# Strain along [11-20] under uniaxial stress needed for a chosen mean nearest-neighbour distance in BN (wurtzite)

At which strain along [11-20] under uniaxial stress does the mean nearest-neighbour distance of BN (wurtzite) reach 1.5549 Å, within 0.0010 Å? We answer this with PBE+D3 calculations in CP2K. We can only run the calculations at -3, -2, -1 and 0 %.

The first run, at 0 %, gives 1.5638 Å. Because stretching a crystal usually moves its atoms apart, a result that is too high calls for a move toward -2 %. That run gives 1.5465 Å. From the last two runs, a straight line hits the target at roughly -1.0 %. At -1 %, the closest setting, the result is 1.5550 Å. The result meets the tolerance. We stop here.